# Finding a target density of states near the Fermi level among films that contain lanthanum

Which of 11 films that contain lanthanum has a density of states near the Fermi level of 0.71 states/eV per atom, within 0.04 states/eV per atom? I calculated the density of states near the Fermi level with r2SCAN in VASP, one candidate at a time. For each candidate, the mean nearest-neighbour distance is already known from earlier calculations. I collect these values in the following table.

```json
[
  {"candidate": "LaNiSi2(001)", "crystal structure": "Cmcm", "film": "6.1 Å", "mean nearest-neighbour distance (Å)": 2.521},
  {"candidate": "LaPd2Ge2(100)", "crystal structure": "I4/mmm", "film": "6.5 Å", "mean nearest-neighbour distance (Å)": 2.618},
  {"candidate": "La2Sb(100)", "crystal structure": "I4/mmm", "film": "4.6 Å", "mean nearest-neighbour distance (Å)": 3.228},
  {"candidate": "LaB6(110)", "crystal structure": "Pm-3m", "film": "8.8 Å", "mean nearest-neighbour distance (Å)": 1.870},
  {"candidate": "LaAu(010)", "crystal structure": "Cmcm", "film": "11.4 Å", "mean nearest-neighbour distance (Å)": 3.134},
  {"candidate": "La2BiN(100)", "crystal structure": "P4/nmm", "film": "7.2 Å", "mean nearest-neighbour distance (Å)": 2.586},
  {"candidate": "LaCo2B2(100)", "crystal structure": "I4/mmm", "film": "7.1 Å", "mean nearest-neighbour distance (Å)": 2.122},
  {"candidate": "LaOs2Si2(100)", "crystal structure": "I4/mmm", "film": "8.4 Å", "mean nearest-neighbour distance (Å)": 2.523},
  {"candidate": "LaGa2(001)", "crystal structure": "Imma", "film": "4.2 Å", "mean nearest-neighbour distance (Å)": 2.769},
  {"candidate": "LaScGe(100)", "crystal structure": "I4/mmm", "film": "8.6 Å", "mean nearest-neighbour distance (Å)": 2.931},
  {"candidate": "KLaNb2O6(100)", "crystal structure": "I-42m", "film": "11.3 Å", "mean nearest-neighbour distance (Å)": 2.091}
]
```

I relied on a trend seen in earlier results for films that contain lanthanum: where the mean nearest-neighbour distance is larger, the density of states near the Fermi level is mostly higher as well.

For the first candidate, LaScGe(100), the density of states near the Fermi level is 1.34 states/eV per atom.

Too high, so I looked for a smaller mean nearest-neighbour distance and took LaNiSi2(001) (2.521 Å). The result is 0.68 states/eV per atom.

This crystal meets the target of 0.71 states/eV per atom, and I ended the search here.